At which pressure does the lattice parameter a of Si2GeSn3N8 (Pm) reach 8.0417 Å, within 0.0070 Å? Calculations with PBEsol in VASP 6.6.1 answer this. The available settings are 0, 2, 4 and 6 GPa, and no others can be run.

Starting at 0 GPa, the calculation gives 8.1000 Å. So far the result is too high. It is known that pressure usually shortens the lattice parameters. This points to 2 GPa as the next setting, which gives 8.0458 Å. This is within the tolerance, and the search ends after two runs.